### Selecting a crystal with a set band gap from crystals that contain sulfur

Goal: a band gap of 4.41 eV, within 0.10 eV, among 11 crystals that contain sulfur. One candidate per run, calculated with ωB97X in VASP 6.6.1. Before these calculations, each structure was relaxed with r2SCAN.

Each candidate is listed with its known mean atomic mass:

\begin{tabular}{lr}
\hline
candidate & mean atomic mass (u) \\
\hline
HgS (zinc blende) & 116.33 \\
ZnCdSeS (R3m) & 72.21 \\
TiS2 (Fd-3m) & 37.33 \\
MgCu2SiS4 (I-42m) & 38.47 \\
ZnS (zinc blende) & 48.72 \\
ZnHg3S4 (P-43m) & 99.42 \\
ZnHgS2 (P-4m2) & 82.52 \\
Al2CS (I-42d) & 24.51 \\
SnS (Pnma) & 75.38 \\
Zn3HgS4 (P-43m) & 65.62 \\
ZnHgSeS (R3m) & 94.25 \\
\hline
\end{tabular}

For crystals that contain sulfur, the band gap is mostly smaller where the mean atomic mass is higher, according to earlier results. The next candidate is chosen on this basis.

1. ZnHg3S4 comes first and gives 5.25 eV.
2. Next, with a higher mean atomic mass: HgS (116.33 u), giving 4.47 eV.

This crystal is the match, found after two runs.